Identifying a crystal with a prescribed density among crystals that contain oxygen

Which of 12 crystals that contain oxygen has a density of 6.121 g/cm³, within a tolerance of 0.300 g/cm³? To answer this, the density of individual candidates is calculated in turn with PBEsol in GPAW. The table below gives the mean atomic mass of the candidates, known before the search begins.

| candidate | structure | mean atomic mass (u) |
|---|---|---|
| Zr3Hf3O2 | C2 | 105.1 |
| BaTiO3 | R3m | 46.6 |
| CsBiO3 | cubic perovskite | 78.0 |
| CdPbO3 | R32 | 73.5 |
| BaSrNb2O6 | P4/mmm | 50.7 |
| TiPb2BiO6 | Fm-3m | 76.7 |
| CrW2MoO12 | Pmm2 | 44.2 |
| Cs6Cu2SO | P-3m1 | 97.3 |
| Hf2WSiO8 | I-4m2 | 58.1 |
| TaVCdO6 | P-1 | 48.9 |
| TaO2 | rutile | 71.0 |
| Mg2TiO4 | P-3m1 | 22.9 |

As earlier results for crystals that contain oxygen show, those with a higher mean atomic mass mostly have a higher density as well, and this relationship informs the order in which candidates are examined.

Starting with Mg2TiO4, the calculated density is 3.354 g/cm³. Since the result falls short of the target, the next candidate is chosen with a higher mean atomic mass. This is BaSrNb2O6, with a mean atomic mass of 50.7 u, and its calculation yields 6.366 g/cm³. With this result, the crystal sought has been found, the target of 6.121 g/cm³ having been met after two runs.